## Screening crystals of space group P-43m by Young's modulus

Among 12 crystals of space group P-43m, one with a Young's modulus of 541.8 GPa, within 20.0 GPa, is wanted. The calculations are done with PBEsol in Quantum ESPRESSO 7.5, candidate by candidate. The table below collects the mean nearest-neighbour distance of the candidates, taken from earlier calculations.

| candidate | mean nearest-neighbour distance (Å) |
|---|---|
| GaB3N4 | 1.6474 |
| Cu4Br3Cl | 2.3384 |
| B4As3N | 1.8354 |
| Ga4SbAs3 | 2.4891 |
| Na3LiBr4 | 2.6504 |
| B4AsN3 | 1.6876 |
| Mg3CdO4 | 2.0114 |
| HfTi3Ni4Si4 | 2.3979 |
| MgZn3Te4 | 2.6561 |
| ZnHg3Te4 | 2.7154 |
| LiGaF4 | 1.8018 |
| Ti3SiC4 | 1.9552 |

For crystals of space group P-43m, a larger mean nearest-neighbour distance has mostly gone together with a lower Young's modulus in earlier results, and this helps us decide which candidate to try.

First, we calculate LiGaF4. The result is 32.3 GPa. The value lies below the target. We therefore choose a crystal with a smaller mean nearest-neighbour distance, namely GaB3N4 (1.6474 Å), which gives 570.7 GPa. The linear estimate from the last two results is a mean nearest-neighbour distance of about 1.6557 Å. The closest remaining candidate is B4AsN3, with 1.6876 Å, and it yields 548.2 GPa. The search ends here, as this crystal matches what we were looking for.